Matching a wanted density among crystals that contain carbon

To find a density of 10.5 g/cm³, within 0.3 g/cm³, among 12 crystals that contain carbon, we calculate the density of single candidates in turn, with PET-MAD-S 1.6 in UPET. For every candidate the mean atomic mass is known beforehand, and we list it below.

| candidate | mean atomic mass (u) |
|---|---|
| Ti7NbC4 (R3m) | 39.7 |
| HfTi2CN2 (I4mm) | 52.4 |
| HfTa4C5 (C2/m) | 96.2 |
| TaVC2 (P4/mmm) | 64.0 |
| Ru2Mo2P3C (P3m1) | 62.4 |
| ZnCdC2O6 (R-3) | 29.8 |
| Zr3Hf3CN5 (P31m) | 74.3 |
| VWC (I-4m2) | 82.3 |
| Nb4CN3 (C2/m) | 53.2 |
| TiRuCN (R3m) | 43.7 |
| Ge2CO6 (C2) | 28.1 |
| Mg2Ag2CS (P4mm) | 51.4 |

A useful guide comes from earlier results for crystals that contain carbon. Those with a higher mean atomic mass mostly have a higher density, so we pick candidates with this in mind.

First we calculate Nb4CN3 and find 8.1 g/cm³.

We fall short of the target, so the next candidate is TaVC2, with a higher mean atomic mass of 64.0 u. Its result is 10.4 g/cm³.

This is the crystal we were looking for, and the search ends here after two runs.